### Finding the biaxial strain in the (0001) plane that gives TaMoS4 (P-6m2) a chosen volume per atom

At what biaxial strain in the (0001) plane does the volume per atom of TaMoS4 (P-6m2) reach 17.3 Å³, within 0.1 Å³? We answer this with calculations using PBE+D3(BJ) in GPAW. Only the following settings are available for runs: -3.6, -2.4, -1.2 and 0 %.

At 0 %, the starting point, the result is 18.0 Å³. Because stretching a crystal usually gives it more volume, a result that is too high points toward −2.4 %. Running at −2.4 %, we obtain 17.3 Å³. Since this is within the tolerance, the search is finished after two runs.